At which pressure does the mean nearest-neighbour distance of NaBr (rock salt) reach 2.94 Å, within 0.01 Å? We answer this with PBE calculations in Quantum ESPRESSO 7.5. The setting must come from the list 0, 2, 4, 6 and 8 GPa, as these are the only values at which a run is possible.

A first calculation at 4 GPa returns 2.88 Å. So far the value is too low. Given that pressure usually brings the atoms closer together, the search turns to 0 GPa, where the calculation yields 3.02 Å. From a linear estimate through the last two points, the target lies at about 2.3 GPa. At 2 GPa, the closest available setting, the calculation gives 2.94 Å. The value falls within the tolerance, which concludes the search.